The aim is to find the biaxial strain in the (11-20) plane that gives Ga6SbAs5 (P3m1) a mean nearest-neighbour distance of 2.4830 Å, within 0.0020 Å. This is worked out with a series of calculations using PBEsol in GPAW. The choice is limited to the settings that can actually be calculated, namely 0, +1.5, +3 and +4.5 %.

The first run, at +4.5 %, gives 2.5211 Å. With the current value too high, we can use a simple physical fact. Stretching a crystal usually moves its atoms apart. Following this, the search moves to +1.5 % and obtains 2.4964 Å.

A straight line through the last two runs reaches the target at about -0.1 %. The nearest available setting is 0 %, which gives 2.4816 Å. That is close enough, and the search ends.